### Finding the biaxial strain in the (001) plane at which RuO4 (C2/c) reaches a target band gap

For RuO4 (C2/c), the question was which biaxial strain in the (001) plane would bring the band gap to 3.902 eV, within 0.005 eV. Runs with HSE06+D3 in VASP were made to settle it. Runs could be carried out only at -2, -1, 0, +1 and +2 %, so the search was restricted to these settings.

We began at −1 % and obtained 3.853 eV. Too low, but one run alone did not reveal which way to move. A run at −2 % followed and gave 3.824 eV.

According to a straight line through the two latest points, the target lay near +0.7 %. A run at +1 %, as close to this as possible, gave 3.904 eV. With the result inside the tolerance around the target of 3.902 eV, the search finished after three runs.